## Finding the pressure that gives YH2F (P4/mmm) the wanted minimum direct gap

The question is simple to state: what pressure gives YH2F (P4/mmm) a minimum direct gap of 2.550 eV, to within 0.020 eV? Calculations with PBE in FLEUR provide the answer. For the structures themselves I relied on a prior relaxation with PBEsol. For this question, I am limited to 0, 1.5, 3 and 6 GPa.

I begin at 1.5 GPa, which gives 2.470 eV.

The value so far is too low, but I do not yet know which way to go. A second run at 3 GPa gives 2.388 eV.

If I draw a straight line through the last two results, it meets the target near 0.0 GPa. I run the closest available setting, 0 GPa, and obtain 2.551 eV.

That is close enough to the target of 2.550 eV, and I stop after three runs.